# The strain normal to the plane of BaTiO3 (R3m) and the biaxial strain in the (11-20) plane that delivers it

The question is simple: for which biaxial strain in the (11-20) plane does the strain normal to the plane of BaTiO3 (R3m) come to 0.9 %, within a margin of 0.1 %? Calculations with LDA in GPAW supply the answer. Any answer has to come from a short list, since runs are available at -1.6, -0.8, +0.8 and +1.6 % and nowhere in between.

We begin at -0.8 %, which yields 0.4 %.

Because a crystal that is stretched in a plane usually gets thinner across it, a value that is too low points towards -1.6 %. Running that setting yields 0.9 %. Close enough to the target of 0.9 %, that result ends the search.